Problem: which of 12 crystals that contain gallium has a minimum direct gap of 2.571 eV, within 0.100 eV? I calculate the minimum direct gap with HSE06 in VASP 6.6.1, one candidate at a time. I took the crystal structures from earlier relaxations with r2SCAN.

Known in advance is the mean atomic mass of each candidate, as follows.

```json
[
  {"candidate": "GaBSb2 (P-4m2)", "mean atomic mass (u)": 81.0},
  {"candidate": "AlGa2InSb4 (Amm2)", "mean atomic mass (u)": 96.0},
  {"candidate": "Ga2Te5 (I4/m)", "mean atomic mass (u)": 111.1},
  {"candidate": "Al3GaSb4 (P-43m)", "mean atomic mass (u)": 79.7},
  {"candidate": "GaIn2SbAs2 (I-4m2)", "mean atomic mass (u)": 95.2},
  {"candidate": "AgGaS2 (R-3m)", "mean atomic mass (u)": 60.4},
  {"candidate": "ZnGa4CdO8 (F-43m)", "mean atomic mass (u)": 41.8},
  {"candidate": "AlGa2InAs4 (P-4m2)", "mean atomic mass (u)": 72.6},
  {"candidate": "ScGaN2 (P4/mmm)", "mean atomic mass (u)": 35.7},
  {"candidate": "Al4GaAs5 (I-4)", "mean atomic mass (u)": 55.2},
  {"candidate": "Ga2AsP (Pmn2_1)", "mean atomic mass (u)": 61.3},
  {"candidate": "GaAl3N4 (R3m)", "mean atomic mass (u)": 25.8}
]
```

Earlier results for crystals that contain gallium show that those with a higher mean atomic mass mostly have a smaller minimum direct gap. I use this to choose the next candidate.

I start with AlGa2InAs4, whose minimum direct gap comes out as 1.266 eV. Too low. I move to a lower mean atomic mass and choose ZnGa4CdO8 (41.8 u), which gives 3.751 eV. A linear estimate from the last two results gives a mean atomic mass of about 56.4 u. The closest remaining candidate is Al4GaAs5 (55.2 u), which yields 2.565 eV. That matches the target of 2.571 eV within the tolerance, so I stop here.